**Matching a target effective hole mass among crystals that contain aluminium**

Which of 14 crystals that contain aluminium has an effective hole mass of 0.202 mₑ, within 0.050 mₑ? The effective hole mass is calculated for one candidate at a time with PBE in Quantum ESPRESSO.

The candidates and their minimum direct gaps from earlier calculations are listed in the table.

| candidate | structure | minimum direct gap (eV) |
|---|---|---|
| AlGa3O6 | R3 | 3.21 |
| Al2GaInO6 | P-3m1 | 2.63 |
| Al2AsP | P2_13 | 0.68 |
| NbAlO4 | Cmmm | 1.47 |
| AlIn5P6 | P3m1 | 0.70 |
| AlInS3 | R32 | 1.47 |
| ScAl2InN4 | P3m1 | 1.62 |
| ZnAlInS4 | R3m | 1.36 |
| Al4Sb3As | P-43m | 0.88 |
| AlGaS3 | R32 | 1.51 |
| Al3InP4 | R3m | 1.87 |
| Al8AsP7 | R3m | 2.25 |
| Sc3AlGa2N6 | Cm | 2.42 |
| Al8P7N | R3m | 0.77 |

For crystals that contain aluminium, earlier results link minimum direct gap and effective hole mass. A larger minimum direct gap usually comes with a larger effective hole mass. The next candidate is chosen on this basis.

The search starts with ScAl2InN4. The result is 0.737 mₑ. That is too high. The next candidate has a smaller minimum direct gap. It is Al4Sb3As, at 0.88 eV, and it gives 0.165 mₑ. This crystal matches the target. The search ends after two runs.